# Finding the pressure that gives Mg4Ga2O7 (P6_3/mmc) a wanted density

At which pressure does Mg4Ga2O7 (P6_3/mmc) have a density of 4.341 g/cm³, within 0.020 g/cm³? To find out, we run PBEsol calculations in VASP at several settings. Here the available settings are 0, 4, 8 and 16 GPa, and results exist for no others.

We begin at 8 GPa and obtain 4.160 g/cm³. We know that pressure raises the density. With the value so far too low, this tells us to continue with 16 GPa, and that run yields 4.334 g/cm³. This is within the tolerance, so the search ends here after two runs.